### Tuning the minimum direct gap of AlGaO3 (R32) through the strain along [0001] under uniaxial stress

To see where the minimum direct gap of AlGaO3 (R32) comes to 3.722 eV within 0.010 eV, I varied the strain along [0001] under uniaxial stress and calculated each case with PBE in SIESTA 5.4.2. Of all the settings, only 0, +1.2, +2.4 and +3.6 % are open to me for runs.

The first calculation was at +2.4 %. It came out at 3.623 eV. The result fell short of the target. I needed a second point to find the direction, so I tried +3.6 %. That gave 3.511 eV. A linear estimate from the two latest runs gives about +1.3 %. The nearest available setting is +1.2 %, and there the result was 3.723 eV. This is close enough to 3.722 eV, and the search ended with that run.